Using LDA in CP2K, I look for the biaxial strain in the (11-20) plane at which Al5Ga3As8 (P3m1) reaches a volume per atom of 22.28 Å³, within 0.07 Å³. I can run calculations only at the following settings: -2.4, -1.2, 0, +1.2 and +2.4 %.

My first run is at -2.4 %. It gives 21.58 Å³. The value so far is too low. Since stretching a crystal usually gives it more volume, I moved to -1.2 %, which gives 21.91 Å³.

A linear estimate from the two latest runs gives about +0.1 %. The closest setting I can use is 0 %. It gives 22.27 Å³. This result lies within the tolerance of the target, and I stop after three runs.